Al5Co2 (P6_3/mmc): the biaxial strain in the (0001) plane that gives a chosen density

The density of Al5Co2 (P6_3/mmc) should reach 4.29 g/cm³ within 0.01 g/cm³. The biaxial strain in the (0001) plane is varied to find the point. Method: PET-MAD-S 1.6, program: UPET. The choice is limited to 0, +0.8, +1.6 and +2.4 %. Runs at other settings are not possible.

First setting +0.8 %. The value comes out as 4.39 g/cm³.
Current value: too high. Since stretching a crystal usually lowers its density, the search moves toward +2.4 %. The run at +2.4 % gives 4.30 g/cm³.
The value is within the tolerance. The target was 4.29 g/cm³. Runs made: two runs.